I look among 13 crystals of space group P4/mmm for one with a mean nearest-neighbour distance of 2.0404 Å, within 0.0400 Å. Each candidate is calculated separately with LAK in VASP 6.6.1. Below is the mean atomic mass of all candidates, known before the search.

| candidate | mean atomic mass (u) |
|---|---|
| ZrGe2SnO6 | 45 |
| Ca2Ti2O5 | 28 |
| Ba2ZrSnO6 | 58 |
| CrSeO6 | 28 |
| Ti2CN | 30 |
| ZrHfN2 | 74 |
| BaMg2Pb | 98 |
| Sr2CaSbN | 70 |
| Sr2NbInO6 | 48 |
| CrTeO6 | 34 |
| CrSO6 | 23 |
| BaCaZr2O6 | 46 |
| ZrHfSn2O6 | 60 |

I choose the candidates using a trend from earlier results: among crystals of space group P4/mmm, the mean nearest-neighbour distance is mostly larger where the mean atomic mass is higher.

For BaCaZr2O6, the first candidate, I get a mean nearest-neighbour distance of 2.2517 Å.

This is too high, so I take a crystal with a lower mean atomic mass next: CrTeO6, whose mean atomic mass is 34 u. It gives 1.8314 Å.

By a straight line through the two latest results, the target should lie at a mean atomic mass near 40 u. The remaining crystal closest to this is ZrGe2SnO6 (45 u). Its result is 2.2021 Å.

At this point I have to report that the search found nothing. From the rule I followed and the results collected, the mean atomic mass of the wanted crystal should lie between 34 u and 45 u. No candidate still on my list has a mean atomic mass in that range. For comparison, the closest result was ZrGe2SnO6's, 2.2021 Å.